Among 9 crystals that contain carbon, one with a density of 15.86 g/cm³, within 0.50 g/cm³, was sought. Each candidate was calculated in turn with PBEsol+D3(BJ)+ATM in GPAW.

The mean atomic mass was available for all candidates before the search and is shown in the following table.

\begin{tabular}{lr}
\hline
candidate & mean atomic mass (u) \\
\hline
CaC2 (I4/mmm) & 21.4 \\
Ta2CN (P4/mmm) & 97.0 \\
ZrC (NiAs type) & 51.6 \\
HfC (rock salt) & 95.3 \\
HfC (NiAs type) & 95.3 \\
TiC (rock salt) & 29.9 \\
ZrC (rock salt) & 51.6 \\
WC (WC type) & 97.9 \\
SiC (wurtzite) & 20.0 \\
\hline
\end{tabular}

In earlier results for crystals that contain carbon, those with a higher mean atomic mass mostly also had a higher density, and this trend guided the search. The first candidate was CaC2, with a density of 2.36 g/cm³. Since the value was too low, Ta2CN was calculated next, as its mean atomic mass of 97.0 u was higher. The result was 15.28 g/cm³. The result was below the target, and the next candidate was chosen with a higher mean atomic mass. This was WC (97.9 u), which gave 16.04 g/cm³. The value was within the tolerance, so this crystal was taken as the result of the search.